Tuning ScAl2 (cubic Laves) to a target volume per atom by way of the strain along [111] under uniaxial stress

Target: a volume per atom of 17.956 Å³ for ScAl2 (cubic Laves), within 0.020 Å³, to be reached by adjusting the strain along [111] under uniaxial stress. Runs use PBEsol in VASP 6.6.1. Possible settings: -1.5, -0.75, 0, +0.75 and +1.5 % only.

At 0 % the result is 17.788 Å³. Stretching a crystal usually gives it more volume. With the current value too low, that points to +0.75 %, which gives 17.867 Å³. Following a straight line through the last two runs, about +1.59 % should hit the target. At +1.5 %, the nearest setting available, the result is 17.945 Å³. The search ends with this run, as the result lies within the tolerance.

Table of these runs, chronological:

| strain (%) | volume per atom (Å³) |
|---|---|
| 0 | 17.788 |
| 0.75 | 17.867 |
| 1.5 | 17.945 |